**The volume per atom of ZrS3 (P2_1/m) as a function of biaxial strain in the (001) plane: locating a target value**

For ZrS3 (P2_1/m), we look for the biaxial strain in the (001) plane that gives a volume per atom of 21.371 Å³, accepting a deviation of 0.060 Å³. The runs are done with the unnamed code at the rVV10 level. Keep in mind that calculations are possible at -2, -1, 0, +1 and +2 % and at no other settings.

Run 1 is made at -1 %. Result: 21.113 Å³. Known from physics: stretching a crystal usually gives it more volume. With the current value too low, the search moves to 0 % and obtains 21.405 Å³. With this, the target of 21.371 Å³ is met within the tolerance, and the search stops.